Among 8 crystals of space group Pca2_1, we seek one with an effective hole mass of 1.911 mₑ within 0.060 mₑ. The calculations use PBEsol as implemented in VASP, one candidate at a time. The following table lists the minimum direct gap of every candidate from earlier calculations.

| candidate | minimum direct gap (eV) |
|---|---|
| HfS2 | 1.366 |
| ZrO2 | 3.957 |
| InAlN2 | 1.538 |
| ZrSe2 | 0.718 |
| ZrS2 | 1.118 |
| GaAlN2 | 2.989 |
| LiGeNO | 3.433 |
| HfO2 | 4.557 |

In earlier results for crystals of space group Pca2_1, a larger minimum direct gap usually accompanies a larger effective hole mass. Candidates are chosen with this in mind.

1. The search begins with InAlN2. Its effective hole mass is 0.579 mₑ.
2. Since the value is below the target, we try HfO2, with a larger minimum direct gap of 4.557 eV. This gives 1.892 mₑ.

It matches 1.911 mₑ within the tolerance. The search ends after two runs.